## Reaching a chosen volume per atom in ZnCd3Te4 (P-43m) by adjusting share of Te replaced by S

For ZnCd3Te4 (P-43m), we search for the share of Te replaced by S that yields a volume per atom of 23.729 Å³, allowing a deviation of 0.500 Å³. Each trial is a calculation with PET-MAD-S 1.6+D3(BJ) in UPET. A run is possible at each of 0, 25, 50, 75 and 100 %, and these are the only settings we can use.

We begin at 50 %, where the calculation yields 27.844 Å³. This is too high, and a single run does not tell us which way to move, so a second run is made at 100 %. It gives 23.394 Å³. The result is close enough to the target value of 23.729 Å³ to fall within the tolerance, and the search is complete after two runs. If we interpolate between the calculated points, the value of exactly 23.729 Å³ corresponds to roughly 96.2 %.